Screening of crystals that contain germanium by density

We search 16 crystals that contain germanium for a density of 2.7 g/cm³, within 0.2 g/cm³, calculating one candidate at a time with MACE-MPA-0 in MACE 0.3.16.

The table below gives the known mean atomic mass of every candidate.

\begin{tabular}{lrr}
\hline
candidate & structure & mean atomic mass (u) \\
\hline
MgBeGe2P4 & I-4 & 37.81 \\
MnFe5Ge2Sn2 & Cm & 71.68 \\
Ta3Ir3SiGe2 & P-6 & 143.65 \\
HfSi2GeO8 & P222\_1 & 36.27 \\
AlNi6Ge & P4/mmm & 56.47 \\
ZrGeO3 & P4mm & 42.37 \\
CoGe & C2/m & 65.78 \\
YMn6Ge6 & P6/mmm & 65.72 \\
Ni3Pt5Si8Ge8 & I4/mmm & 81.55 \\
GePbC & P3m1 & 97.28 \\
GeSnO4 & P2\_1 & 42.56 \\
Li3Ge & Fm-3m & 23.36 \\
Zr2Ni2SiGe3 & Pm & 68.23 \\
Ge9Pb & R3m & 86.09 \\
Si2GeSn & R3m & 61.88 \\
Gd2MgGe2 & P4/mbm & 96.81 \\
\hline
\end{tabular}

For crystals that contain germanium, earlier results indicate that the density is mostly higher where the mean atomic mass is higher. The choice of candidates follows this. A first calculation for MgBeGe2P4 gives 3.1 g/cm³. The result exceeds the target. The next candidate therefore has a lower mean atomic mass: HfSi2GeO8 (36.27 u), which gives 5.7 g/cm³. The result for HfSi2GeO8 moved away from the target, against the rule of thumb, so the mean atomic mass is not all that counts. The search continues. Being above the target, this calls for a lower mean atomic mass. Li3Ge, at 23.36 u, gives 2.6 g/cm³. This result lies within the tolerance, so this crystal is the one looked for.